Screening crystals of three elements for a given effective hole mass

I went looking among 12 crystals of three elements for one with an effective hole mass of 3.6 mₑ (tolerance 0.1 mₑ), running SIESTA 5.4.2 with AM05 on one candidate after another. All structures had been relaxed with PBEsol first, and I used them as they were.

The table below lists the band gap of each candidate, which I took from earlier calculations.

```json
[
  {"candidate": "MgZn3O4 (P3m1)", "band gap (eV)": 1.290},
  {"candidate": "AlGa2N3 (Cm)", "band gap (eV)": 2.676},
  {"candidate": "AlBiS3 (P2_1/m)", "band gap (eV)": 1.399},
  {"candidate": "In2Se2S (P1)", "band gap (eV)": 1.214},
  {"candidate": "Zr3Si3N8 (R3)", "band gap (eV)": 2.379},
  {"candidate": "LaScO3 (P-3m1)", "band gap (eV)": 2.958},
  {"candidate": "NaAgBr2 (P4/mmm)", "band gap (eV)": 1.049},
  {"candidate": "Y5GaN6 (P-6m2)", "band gap (eV)": 1.010},
  {"candidate": "YAuO2 (P6_3/mmc)", "band gap (eV)": 2.753},
  {"candidate": "ScNiSb (half-Heusler)", "band gap (eV)": 0.337},
  {"candidate": "GaAl3N4 (C2/m)", "band gap (eV)": 2.905},
  {"candidate": "Al2BP3 (I-4m2)", "band gap (eV)": 0.768}
]
```

The choice was guided by earlier results on crystals of three elements: those with a larger band gap mostly also have a larger effective hole mass. First up was NaAgBr2, at 0.6 mₑ. As the last result was too low, the search moved to a larger band gap and took LaScO3 (2.958 eV), giving 3.6 mₑ. That makes this the crystal I was after, matching 3.6 mₑ closely enough.